# The share of Al replaced by B at which AlAs (zinc blende) reaches a chosen heat capacity at 300 K

At which share of Al replaced by B does the heat capacity at 300 K of AlAs (zinc blende) reach 22.27 J/(K·mol of atoms), within 0.20 J/(K·mol of atoms)? Calculations with PET-OMAD-S in UPET 0.3.1 answer this. We are restricted to runs at 0, 25, 50, 75 and 100 %.

We start at 75 %. The result is 19.26 J/(K·mol of atoms). The value lies below the target, but from one run we cannot tell which way to move. A run at 100 % gives 17.41 J/(K·mol of atoms). A straight line through the last two runs reaches the target at about 34 %. The nearest available setting is 25 %, which gives 21.48 J/(K·mol of atoms). The linear estimate from the last two runs is about 10 %. The closest setting we can use is 0 %, and there the result is 22.19 J/(K·mol of atoms). No more runs are needed, since this result is within the tolerance of the target.